Mean nearest-neighbour distance of ZrHf3O8 (Amm2) as a function of share of Hf replaced by Ti

The aim is to find the share of Hf replaced by Ti at which ZrHf3O8 (Amm2) has a mean nearest-neighbour distance of 2.06 Å, within 0.01 Å. Method: AM05 in SIESTA. Runs are possible only at the following settings: 0, 33.3, 66.7 and 100 %.

At 66.7 % the result is 1.98 Å. The result is too low, and a single run cannot tell which way to move. At 33.3 % it is 2.00 Å.

The last step moved toward the target but fell short. A run further on, at 0 %, gives 2.06 Å. This is within the tolerance of the target, so the search ends.